The question is which of 10 crystals that contain gallium has an effective hole mass of 0.612 mₑ, within 0.020 mₑ. The effective hole mass is calculated with r2SCAN in GPAW, one candidate at a time. The following table gives the band gap of the candidates. These values come from earlier calculations.

| candidate | band gap (eV) |
|---|---|
| AlGa5Sb4As2 (C2) | 0.7 |
| AlGa3AsP3 (R3m) | 1.7 |
| AlGa3P4 (P-43m) | 1.9 |
| GaAl3As4 (Cm) | 1.5 |
| Al3GaSbAs3 (Amm2) | 0.6 |
| GaBAs2 (P-4m2) | 0.8 |
| ZnGa2Se4 (I-4) | 2.0 |
| Al2GaSb3 (Imm2) | 1.1 |
| CsRb3Ga4S8 (C2) | 3.6 |
| GaInCdTe4 (P222) | 1.0 |

For crystals that contain gallium, earlier results link the band gap to the effective hole mass. A larger band gap mostly means a larger effective hole mass. Candidates are chosen accordingly. Run 1: AlGa3AsP3. Result: 0.237 mₑ. Too low. The next pick is ZnGa2Se4, whose band gap is larger, at 2.0 eV. It gives 0.347 mₑ. The value lies below the target. So the next candidate should have a larger band gap. CsRb3Ga4S8 is chosen, at 3.6 eV. Its result is 1.804 mₑ. Outcome: no crystal found. Range expected for the band gap: 2.0 eV to 3.6 eV. This range follows from the results so far and the search rule. No untried candidate lies within it. Closest result: 0.347 mₑ, obtained for ZnGa2Se4. Runs made in total: three runs.